# Determination of the biaxial strain in the (001) plane that sets the mean nearest-neighbour distance of Co3Ir (Cmc2_1)

At which biaxial strain in the (001) plane does the mean nearest-neighbour distance of Co3Ir (Cmc2_1) come to 2.511 Å, to within 0.002 Å? Calculations with PBE in VASP 6.6.1 are used to find out. Runs are limited to -0.8, 0, +0.8 and +1.6 %.

The first run, at 0 %, gives 2.524 Å.
So far the value is too high. It is known that stretching a crystal usually moves its atoms apart. The next setting is therefore -0.8 %, which gives 2.510 Å.
This meets the target of 2.511 Å within the tolerance, and the search stops here.